Our target is a band gap of 3.71 eV, within 0.10 eV, among 10 crystals of 5 elements. Candidates are calculated one at a time with LAK in VASP. The geometries used throughout were relaxed beforehand with PBEsol, a different method from the one used for the properties. The mean atomic mass of each candidate is already available, as the following table shows.

```
candidate,mean atomic mass (u)
K4AgAuSbAs (Cm),82.2
KBa2Na3Sn2O8 (P1),46.8
BaSrZrRuO6 (F-43m),51.3
SrHfTiPbO6 (F-43m),61.7
BaGaBCl2O3 (P6_3/m),42.1
Sc2NbVAl4Sb4 (C222),69.1
La8TeSe2SO8 (C2/m),77.8
Mn2Fe2CoNiPt2 (Pm),91.2
AlGaIn2Sn8P4 (P-6m2),87.5
Mg4Si2GeSnN8 (P1),28.5
```

In earlier results for crystals of 5 elements, candidates with a higher mean atomic mass mostly had a smaller band gap, so we let the mean atomic mass steer the search. Calculating AlGaIn2Sn8P4 first, we find a band gap of 0.00 eV. The result falls short of the target, which points to a lower mean atomic mass. We therefore take KBa2Na3Sn2O8 (46.8 u) and obtain 2.06 eV. To bring the result up, we pick a crystal with a lower mean atomic mass, namely Mg4Si2GeSnN8 (28.5 u), and obtain 3.74 eV. This is within the tolerance of the target value, so this crystal is the one we were looking for, found after three runs.